# Selecting crystals that contain tin by linear thermal expansion coefficient at 300 K

The search looks among 12 crystals that contain tin for one with a linear thermal expansion coefficient at 300 K of 14.89 ×10⁻⁶/K ± 0.90 ×10⁻⁶/K. Candidates are calculated one by one with PET-OMAD-S in UPET.

For each candidate, the Debye temperature is known from earlier calculations:

\begin{tabular}{lr}
\hline
candidate & elastic Debye temperature (K) \\
\hline
LaSn2Pb (P4/mmm) & 145.45 \\
Si7Sn (Amm2) & 440.07 \\
SiSn3C4 (P-43m) & 510.22 \\
SiSn (Imm2) & 255.84 \\
Pd6SnPb (Fm-3m) & 282.16 \\
SnPb2SeS2 (P-3m1) & 209.01 \\
Mg4SiSn (P4/mmm) & 366.05 \\
Si3Sn5 (P-43m) & 239.84 \\
CdSnF6 (R-3) & 233.70 \\
LiMgPtSn (F-43m) & 277.61 \\
Hf2Ni2GeSn (P-4m2) & 336.14 \\
SrSn (Cmcm) & 203.28 \\
\hline
\end{tabular}

Earlier results for crystals that contain tin show that those with a higher Debye temperature mostly have a smaller linear thermal expansion coefficient at 300 K. This guides the choice of candidates.

We start with LiMgPtSn: 16.23 ×10⁻⁶/K.

Since the value is above the target, the next candidate has a higher Debye temperature: Pd6SnPb at 282.16 K, giving 14.24 ×10⁻⁶/K.

The search therefore ends: this is the crystal sought.